**Selection by formation energy among crystals of space group Cm that contain silver**

Target: a formation energy of -0.0878 eV/atom within 0.0100 eV/atom, among 10 crystals of space group Cm that contain silver. Each candidate is calculated in turn with PBEsol in GPAW 26.7.0.

The volume per atom of each candidate is known from earlier calculations:

```
candidate    volume per atom (Å³)
CuAgSnSe3                   24.79
MnIn2AgSe3S                 26.12
AlCuAg2                     14.88
Al3NiAg3                    14.91
Ag2HgSnSe3S                 26.46
NaLaZn2Ag2                  21.28
KLiAg6Se4                   22.45
CuAgGeS3                    19.80
TaAgW3                      16.18
K4AgAuSbAs                  30.77
```

Among crystals of space group Cm that contain silver, those with a larger volume per atom have mostly had a lower formation energy in earlier results, and the choice of candidates follows this. For CuAgGeS3, the first candidate, the formation energy is -0.2964 eV/atom. Too low, hence a smaller volume per atom. AlCuAg2, at 14.88 Å³, gives -0.0829 eV/atom. This crystal meets the target -0.0878 eV/atom within the tolerance and ends the search after two runs.